**Finding the share of Cd replaced by Mg that gives ZnCdO2 (P3m1) a chosen volume per atom**

The question is which share of Cd replaced by Mg brings the volume per atom of ZnCdO2 (P3m1) to 13.87 Å³, within 0.10 Å³. Calculations with PBEsol in the unnamed code answer it. Runs are possible only at 0, 33.3, 66.7 and 100 %.

At 33.3 %, the first result is 13.11 Å³. The value falls short of the target. One run cannot show which way to go. A second run at 66.7 % gives 12.43 Å³. That step led away from the target. A run on the other side, at 0 %, gives 13.80 Å³. The value falls inside the tolerance. The search took three runs in all.